This search looks for the biaxial strain in the (0001) plane at which the mean nearest-neighbour distance of HfN (NiAs type) comes to 2.250 Å, within 0.001 Å, using PBE in VASP. The available runs cover -3, -2, -1 and 0 % and no other settings.

At 0 %, the first calculation yields 2.271 Å.

Because stretching a crystal usually moves its atoms apart, a result that is too high points to −1 % as the next setting. That run gives 2.260 Å.

A linear estimate from the last two runs puts the target near −1.9 %. We run at −2 %, the closest available setting, and obtain 2.250 Å.

The result matches the target of 2.250 Å within the tolerance, and the search stops after three runs.

The table below lists all runs described above in the order in which they were made.

```
strain (%),mean nearest-neighbour distance (Å)
0,2.271
-1,2.260
-2,2.250
```